### The effective hole mass of crystals of space group Pm-3m that contain chlorine: finding a suitable crystal

The problem is to find which of 9 crystals of space group Pm-3m that contain chlorine has an effective hole mass of 0.41 mₑ, within 0.03 mₑ. The effective hole mass is calculated with PBE in VASP 6.6.1, for one candidate at a time.

For each candidate, the band gap has already been calculated. The table gives these values.

```
candidate  band gap (eV)
Ca3PCl3             1.85
Li4Br3Cl            5.20
K3TlCl4             3.45
Ag4I3Cl             0.36
Na4I3Cl             3.79
Na4Br3Cl            4.27
Ba3CaCl8            4.75
K4I3Cl              4.03
CsRb3ICl3           4.38
```

For crystals of space group Pm-3m that contain chlorine, earlier results indicate that the effective hole mass is mostly larger where the band gap is larger. The choice of candidate is guided accordingly. The search starts at CsRb3ICl3, whose calculated effective hole mass is 1.47 mₑ. The value lies above the target, which points to a crystal with a smaller band gap. For Ag4I3Cl, with 0.36 eV, the result is 0.41 mₑ. This meets the requirement, and the search is complete after two runs.